This search covers 15 crystals of space group Cm. The aim is a minimum direct gap of 1.511 eV, within 0.100 eV, calculated with rev-vdW-DF2 in CP2K 2026.2, one crystal after another.

For each candidate, the formation energy is already known from earlier calculations. The table collects these values.

```
candidate     formation energy (eV/atom)
YScAl4N6                           -1.67
ScAl4InN6                          -1.39
ScGe2SbTe5                         -0.39
Ge2Sb2S5                           -0.33
Al6Se5S                            -0.81
ScAl4GaN6                          -1.48
Hf5Se7S3                           -1.54
NbReSe2S2                          -0.86
Sc2Sb2Te3Se3                       -0.77
Sn5Se7S3                           -0.35
Bi2Sb2Te3Se3                       -0.22
W2Mo2SeS7                          -1.02
InSbTe2Se                          -0.22
YSc3Al2N6                          -1.75
W2MoSe3S3                          -0.80
```

Among crystals of space group Cm, a higher formation energy mostly goes with a smaller minimum direct gap, according to earlier results. The search uses this to pick candidates.

First candidate: YScAl4N6. Its minimum direct gap comes out at 2.803 eV. We need a lower value and turn to W2Mo2SeS7, with a higher formation energy of -1.02 eV/atom. It returns 1.453 eV. That settles it. This crystal is the one sought, found after two runs.